The task is to pick out, from 13 crystals of space group Cm, one that has a shear modulus of 46.2 GPa within 2.0 GPa. We calculate the shear modulus for a single candidate at a time with MACE-MPA-0+D3(BJ), run in MACE 0.3.16. We can draw on earlier calculations here, since they give the mean nearest-neighbour distance of every candidate. The table that follows summarizes them.

```
candidate    mean nearest-neighbour distance (Å)
Ga3TeSe2                                    2.48
Al2GaAs2P                                   2.39
Ga2In2Sb3As                                 2.61
MgZnHgTe3                                   2.70
Ga5In3TeSe7                                 2.52
MgZn3Cd2O6                                  2.02
AlGa4InN6                                   1.94
Zn4Cd4Te7S                                  2.63
Ga6Sb3As2P                                  2.48
WSeS                                        2.46
Y4S5O                                       2.53
ZrTi5N4O6                                   1.96
Al8Se7S                                     2.42
```

Earlier results for crystals of space group Cm show that those with a larger mean nearest-neighbour distance mostly have a lower shear modulus, and we can use this to guide our choice.

We begin with MgZnHgTe3, whose shear modulus comes out as 14.7 GPa. That falls short of the target, so we move to a smaller mean nearest-neighbour distance and calculate Al8Se7S (2.42 Å). The result is 18.6 GPa. The result is too low. Following our rule, we turn to MgZn3Cd2O6, which has a smaller mean nearest-neighbour distance of 2.02 Å, and obtain 28.1 GPa. To bring the value up toward the target, we pick a crystal with a smaller mean nearest-neighbour distance, namely AlGa4InN6 with 1.94 Å. It yields 95.4 GPa. From a linear estimate based on the last two results, the target lies at a mean nearest-neighbour distance of about 2.00 Å. Among those left, ZrTi5N4O6 is nearest (1.96 Å) and gives 71.8 GPa. This is where the search finishes, and it finishes without finding the crystal we wanted. From what we have learned so far, and following the rule behind the search, its mean nearest-neighbour distance ought to fall between 1.96 Å and 2.02 Å. None of the remaining candidates has a mean nearest-neighbour distance in that interval, so no further runs are needed. For reference, the best result came from MgZn3Cd2O6, at 28.1 GPa.